**Progress on adjusting pressure to bring the lattice parameter b of Ta3VO10 (Pm) to a target value**

At which pressure does Ta3VO10 (Pm) reach a lattice parameter b of 3.74 Å, within 0.01 Å? We settle this with LDA calculations done in VASP 6.6.1. We can run the calculation at 0, 3, 6 and 12 GPa, but not at settings between these values.

At 12 GPa, the starting point, the result is 3.59 Å. Our current value was too low. Physics helps here: pressure usually shortens the lattice parameters. That fixes the side of the next setting, 3 GPa, and the run there gave 3.69 Å. Drawing a straight line through the last two results puts the target at roughly −1.5 GPa. The next run was therefore at 0 GPa, the nearest available setting, and gives 3.74 Å. That result falls inside the tolerance, and the search ends after three runs.

All runs mentioned above appear in the table below, in the same order in which they were made.

```
pressure (GPa)  b (Å)
12               3.59
3                3.69
0                3.74
```